### Searching films with (010) faces that contain chlorine for a crystal with a chosen ionisation energy

Which of 11 films with (010) faces that contain chlorine has an ionisation energy of 5.7 eV, within 0.2 eV? To find out, the ionisation energy is calculated with PBE in GPAW 26.7.0, one candidate at a time.

The table below gathers the band gap of each candidate, taken from earlier calculations.

| candidate | crystal structure | film | band gap (eV) |
|---|---|---|---|
| GaCuAsCl(010) | Cc | 11.8 Å | 0.851 |
| KCdCl3(010) | Pnma | 8.1 Å | 3.658 |
| Na2MnCl4(010) | Pbam | 18.1 Å | 2.066 |
| BaCl2(010) | Pnma | 9.4 Å | 5.059 |
| Cu2ICl(010) | Pmc2_1 | 21.0 Å | 0.819 |
| Cs3ClO(010) | Pnma | 4.5 Å | 1.138 |
| BiSeCl(010) | Pnma | 6.2 Å | 1.493 |
| Na3ScCl6(010) | P2_1/c | 14.4 Å | 3.397 |
| Cs2BrCl(010) | C2/m | 12.8 Å | 3.813 |
| Y2Cl3(010) | C2/m | 3.8 Å | 0.168 |
| CsGeBr2Cl(010) | Cm | 8.0 Å | 3.024 |

The choice is guided by a trend seen in earlier results for films with (010) faces that contain chlorine: those with a larger band gap mostly have a higher ionisation energy as well.

The search starts with GaCuAsCl(010), which gives 4.8 eV. Being too low, the result points towards a larger band gap, so BiSeCl(010) is tried next. Its band gap is 1.493 eV, and it yields 5.8 eV. With that, the target of 5.7 eV is met within the tolerance, and the search has found its crystal after two runs.